The biaxial strain in the (001) plane at which the maximum zone-centre phonon frequency without LO shift of SnO2 (rutile) reaches 834.6 cm⁻¹, within 3.0 cm⁻¹, is sought by calculations with rigid-ion Morse in LAMMPS. Calculations are available for 0, +1, +2 and +3 % only.

A first run at 0 % gives 857.4 cm⁻¹.

Since the value at the extreme setting was already too high, the search is limited to the settings on one side. +1 % is tried next and gives 834.5 cm⁻¹. With this, the tolerance is satisfied. In total, two runs were made.